**Determination of the uniaxial strain along z that gives BeS (zinc blende) a prescribed pressure**

The question considered here is at which uniaxial strain along z the pressure of BeS (zinc blende) reaches -1.5 GPa, to within 0.2 GPa. It is answered by calculations with PBEsol in the unnamed code. Only the settings -3, -1.5, -1, -0.5, +0.5, +1.5, +2 and +3 % are accessible to calculation.

The search begins at +0.5 %, where the value obtained is -0.5 GPa. The next run uses +2 % and gives -1.9 GPa. This setting was chosen because the value so far was too high, and stretching a crystal lowers the pressure in it. According to a straight line through the last two points, the target lies at about +1.57 %. Of the available settings, +1.5 % is nearest. It yields -1.4 GPa. At +1.5 % the result, -1.4 GPa, is within the required tolerance. The search is complete after three runs.